Calculations with PBEsol in Quantum ESPRESSO 7.5 are used to find the biaxial strain in the (100) plane at which Sr2CdFeO4 (I4/mmm) attains a maximum atomic spin moment of 2.49 μB, to within 0.01 μB. Runs can be carried out at -2.4, -1.6, -0.8 and 0 %, and at no other setting.

Starting at 0 %, the calculation returns 2.57 μB. The value from the first run, made at the end of the available range, is too high. The search accordingly moves to the settings that remain on one side, beginning with -0.8 %, which gives 2.53 μB. By a linear estimate through the last two points, the target lies at about -1.60 %. The next run therefore uses -1.6 % and gives 2.49 μB. The result therefore matches the target of 2.49 μB within the tolerance, and no further runs are needed.

The runs described above are listed below in the order in which they were performed.

```
strain (%)  max. spin moment of an atom (μB)
0                                       2.57
-0.8                                    2.53
-1.6                                    2.49
```